**Mean nearest-neighbour distance of MgZnS2 (P-4m2) as a function of biaxial strain in the (001) plane**

At which biaxial strain in the (001) plane does the mean nearest-neighbour distance of MgZnS2 (P-4m2) come to 2.364 Å, within 0.001 Å? Runs with SCAN in VASP were made to find out. The set of settings was fixed in advance at -0.75, 0, +0.75 and +1.5 %, so runs could be made at these values only.

The search began at 0 %, which gave 2.366 Å. So far the value had been too high. It is known that stretching a crystal usually moves its atoms apart. On that basis -0.75 % was chosen next, and it gave 2.359 Å. Neither -0.75 % nor 0 %, adjacent among the available settings, gave a result within the tolerance, although 2.364 Å lay between their results. Interpolating linearly between the two suggested about -0.21 %. The better result came from 0 %, with 2.366 Å.